Among 10 crystals of space group P3m1, one with a minimum optical phonon frequency of 158 cm⁻¹, within 4 cm⁻¹, is sought. Candidates are calculated one at a time with PBE+D3 in CP2K. The candidates and their known mean atomic mass are these:

```
candidate,mean atomic mass (u)
CaGaSnH,57
Cd2Hg2TeS3,106
Ga2InSbN2,67
GaInAsN,68
AlB2AsP2,31
Al2GaP3,36
Cd2Hg2SeS3,100
GaInP2,62
ZnSiN2,30
Al3AsP2,36
```

The choice is guided by earlier results for crystals of space group P3m1, in which the minimum optical phonon frequency is mostly lower where the mean atomic mass is higher. For AlB2AsP2, the first candidate, the minimum optical phonon frequency comes out as 105 cm⁻¹. Since the result is too low, ZnSiN2 is taken next, with its lower mean atomic mass of 30 u. It gives 156 cm⁻¹. This is the crystal in question, and no further candidates need be examined.